For AlN (rock salt), the aim was to find the thickness of a film with (110) faces at which the band gap came to 2.346 eV, to within 0.060 eV. This was done by calculations with HSE06, using VASP 6.6.1. Relaxation of the crystal structures had been carried out earlier, with r2SCAN. No settings other than 4.3, 10, 15.7 and 21.5 Å could be used for the runs.

Starting at 4.3 Å, the calculation gave 0.826 eV.

The opening run sat at the limit of the available settings and fell short of the target. With every remaining setting lying on one side, 15.7 Å followed and gave 2.476 eV.

The runs at 4.3 Å and 15.7 Å enclosed the target. The next setting, 10 Å, was taken from between them and gave 2.333 eV.

This result met the target of 2.346 eV within the tolerance, which ended the search after three runs.